# Rb2KNb3O9 (P3m1): adjusting share of Nb replaced by Ta to reach a chosen density

This section searches for the share of Nb replaced by Ta that brings the density of Rb2KNb3O9 (P3m1) to 5.32 g/cm³, within 0.10 g/cm³. All runs use PBEsol in the unnamed plane-wave code. We can only run the calculations at 0, 33.3, 66.7 and 100 %.

We start at 66.7 % and obtain 6.88 g/cm³.
Because the result is too high and one run gives no direction, we add a run at 100 %, which yields 7.68 g/cm³.
We fit a straight line to the last two runs and find the target at roughly 2 %. Running at 0 %, the nearest available setting, gives 5.30 g/cm³.
The result falls within the tolerance, so no further run is needed.